Using r2SCAN in the unnamed plane-wave code, we seek the isotropic strain for which the volume per atom of BiSb (zinc blende) comes to 48.5 Å³, allowing a tolerance of 0.4 Å³. Only the settings -4.1, -3.91, 0 and +2.64 % were available for the calculations, and any answer must be drawn from them.

At 0 %, the initial run gives 44.6 Å³. The value so far was too low. Because a stretched lattice has more volume per atom, the next run used +2.64 %, which gave 48.2 Å³. This meets the target of 48.5 Å³ within the tolerance, and the search stops.